The question is which of 11 crystals of space group C2/m has a mean nearest-neighbour distance of 2.5427 Å, within 0.0300 Å. I calculated the mean nearest-neighbour distance with r2SCAN in VASP 6.6.1, one candidate at a time.

Here are the candidates with their known mean atomic mass:

```
candidate    mean atomic mass (u)
NaTi2BiO6                      42
MnCr3Co4Ge4                    61
GaInCu2O4                      47
TaAsP                          96
Ni3S4                          43
NbWSi4                         65
TiNbSi4                        42
Sb4PIO4                        71
GeSiC2                         31
CaHfPd4P4                      77
ZrHfCo4Si4                     62
```

For crystals of space group C2/m, earlier results suggest that those with a higher mean atomic mass mostly have a larger mean nearest-neighbour distance too. That helps narrow down which candidate to try.

The first candidate is NaTi2BiO6, and its mean nearest-neighbour distance comes out at 1.9396 Å.

Too low. Moving to a higher mean atomic mass, the next candidate is CaHfPd4P4 (77 u), which gives 2.3915 Å.

A straight line through the last two results puts the target at a mean atomic mass of about 89 u. Of the candidates left, TaAsP is closest (96 u), and it gives 2.5405 Å.

It's within the tolerance, so this is the one. Total: three runs.